At which pressure does the change in volume per atom of Si3GeO8 (C2) reach -16.6 %, within 0.7 %? To answer this I ran calculations with PBEsol in the unnamed code. The calculations can only be carried out at 4, 8, 12 and 16 GPa, so the answer is limited to these settings.

At 8 GPa, the first calculation gave -23.6 %.

The result is too low, but a single run cannot indicate the direction. A second run at 12 GPa gave -28.0 %.

Drawing a straight line through the last two results, one arrives at about 1.6 GPa. The closest setting available is 4 GPa, and it gave -16.5 %.

With this result the target is met within the tolerance, after three runs.